Among 9 crystals that contain indium, one with a formation energy of -0.8818 eV/atom, within 0.0400 eV/atom, is sought. Calculations use r2SCAN in the unnamed code, one candidate per run.

The candidates and their volumes per atom, from earlier calculations:

<table>
<tr><th>candidate</th><th>structure</th><th>volume per atom (Å³)</th></tr>
<tr><td>In8Ge2Sb4SeS</td><td>Amm2</td><td>32.00</td></tr>
<tr><td>ScAlIn4As5N</td><td>P3m1</td><td>25.18</td></tr>
<tr><td>AlGa3In2N6</td><td>P31m</td><td>12.49</td></tr>
<tr><td>SrMg2InSn</td><td>I4mm</td><td>27.94</td></tr>
<tr><td>GaInTe3</td><td>P6_3/mmc</td><td>32.28</td></tr>
<tr><td>AlGa2InAs4</td><td>P3m1</td><td>24.16</td></tr>
<tr><td>Al2InCuO4</td><td>P-6m2</td><td>10.82</td></tr>
<tr><td>GaInAg2O4</td><td>C2/m</td><td>13.33</td></tr>
<tr><td>LaInAu</td><td>P-62m</td><td>25.44</td></tr>
</table>

Earlier results for crystals that contain indium show that those with a larger volume per atom mostly have a higher formation energy. This guides the choice of the next candidate.

1. Al2InCuO4 is calculated first and gives -2.3385 eV/atom.
2. To raise the value, LaInAu (volume per atom 25.44 Å³, so larger) is tried: -0.8695 eV/atom.

With this result inside the tolerance, this crystal is the answer. The search ends.